**Screening crystals of two elements for a target entropy at 298 K**

Here we search among crystals. There are 12 crystals of two elements to choose from. We want an entropy at 298 K of 39.9 J/(K·mol of atoms) (within 0.8 J/(K·mol of atoms)). Each calculation uses UPET with PET-OMAD-S and covers one candidate. Each candidate's volume per atom is known from earlier calculations. The table lists them.

| candidate | structure | volume per atom (Å³) |
|---|---|---|
| Ba2Si | Pnma | 36.2 |
| NbMo3 | Cmmm | 15.8 |
| Al3W2 | I4/mmm | 15.3 |
| Ti3Ga | P6_3/mmc | 15.7 |
| AlPt | P2_13 | 14.4 |
| LiMg | CsCl type | 19.8 |
| PtW | Pmma | 15.1 |
| Li2Te | antifluorite | 22.3 |
| CaF2 | fluorite | 13.3 |
| CsBr | CsCl type | 38.1 |
| ScCd | CsCl type | 21.1 |
| ScBi | rock salt | 26.1 |

We can use a trend seen in crystals of two elements. Those with a larger volume per atom mostly have a higher entropy at 298 K. Our first calculation is for CsBr. It gives 57.6 J/(K·mol of atoms). Since the value exceeds the target, the next candidate should have a smaller volume per atom. This is Li2Te, at 22.3 Å³, which yields 31.2 J/(K·mol of atoms). From a straight line through the last two results, we expect the target near a volume per atom of 27.5 Å³. Among those left, ScBi is nearest, with 26.1 Å³. There we get 40.3 J/(K·mol of atoms). This crystal meets the target, 39.9 J/(K·mol of atoms), and we stop after three runs.